We search 8 crystals that contain hafnium for a formation energy of −0.7778 eV/atom, allowing 0.0500 eV/atom. The formation energy of each candidate is computed separately with r2SCAN in GPAW 26.7.0.

We start from the mean atomic mass of each candidate, already available and shown below.

<table>
<tr><th>candidate</th><th>structure</th><th>mean atomic mass (u)</th></tr>
<tr><td>HfNiRu2Si4</td><td>Pm</td><td>68.96</td></tr>
<tr><td>Zr3HfS8</td><td>Amm2</td><td>59.05</td></tr>
<tr><td>Hf2Ti6C5</td><td>R-3m</td><td>54.17</td></tr>
<tr><td>HfTi2MoC4</td><td>P2/m</td><td>52.28</td></tr>
<tr><td>Hf7TaSi8</td><td>Pmmm</td><td>103.44</td></tr>
<tr><td>BaHfSO2</td><td>P4/mmm</td><td>75.98</td></tr>
<tr><td>HfVIr6</td><td>Fm-3m</td><td>172.84</td></tr>
<tr><td>HfWCN</td><td>R3m</td><td>97.09</td></tr>
</table>

The choice is guided by earlier results for crystals that contain hafnium: where the mean atomic mass is higher, the formation energy is mostly higher as well.

The first candidate is BaHfSO2, and its formation energy comes out as −2.9756 eV/atom.

Since the value is below the target, we turn to HfVIr6, with a higher mean atomic mass of 172.84 u. It returns −0.6599 eV/atom.

The result exceeds the target. We move to a lower mean atomic mass and take Hf7TaSi8 (103.44 u), which yields −0.4179 eV/atom.

Hf7TaSi8 did not follow the expected trend: its result lies further from the target. Other factors besides the mean atomic mass matter, and the search continues. To bring the value down, the next candidate has a lower mean atomic mass. This is HfWCN at 97.09 u, giving −0.7748 eV/atom.

The result for HfWCN, −0.7748 eV/atom, is close enough to −0.7778 eV/atom. That ends the search after four runs.